# Finding the pressure at which Ba2ZrHfO6 (P4/mmm) reaches a target volume per atom

The volume per atom of Ba2ZrHfO6 (P4/mmm) depends on the pressure. Using MACE-MPA-0 in MACE, we search for the setting that brings it to 14.735 Å³, within 0.030 Å³. Runs are available at 0, 1.5, 3, 4.5 and 6 GPa and at no other settings.

We begin at 0 GPa and obtain 15.148 Å³. It is known that pressure lowers the volume per atom. With the present value too high, the search therefore continues with 3 GPa, and the result is 14.868 Å³. The last two runs suggest, by a linear estimate, a setting of about 4.4 GPa. The closest one available is 4.5 GPa, and it yields 14.739 Å³. Since this is within the tolerance, the search is complete.